This protocol describes a search through 11 crystals that contain indium for an effective hole mass of 2.48 mₑ, within 0.09 mₑ. The candidates are calculated one by one with GPAW 26.7.0 at the PBE level.

For each candidate, the band gap is known from previous calculations, as listed here.

| candidate | structure | band gap (eV) |
|---|---|---|
| InTlTe2 | I4/mcm | 0.54 |
| AlIn2P3 | P3m1 | 1.07 |
| In3BiO6 | R3 | 1.75 |
| Al3InO6 | Pm | 1.64 |
| NaInGeF6 | F-43m | 4.00 |
| NaCaIn3P4 | P-43m | 0.52 |
| InTl2SbS4 | P-42m | 0.94 |
| Ga2InN3 | I-4m2 | 0.52 |
| InAgPCl | P3m1 | 0.82 |
| AlInCu2Se4 | P-3m1 | 0.51 |
| AlIn5P6 | Pm | 0.77 |

The choice is guided by earlier results for crystals that contain indium. In those, crystals with a larger band gap mostly show a larger effective hole mass. The first calculation, for Ga2InN3, gives 0.17 mₑ. We are below the target and go to a larger band gap: the calculation for In3BiO6, with a band gap of 1.75 eV, yields 2.46 mₑ. This crystal is therefore the one we were looking for, and the search ends after two runs.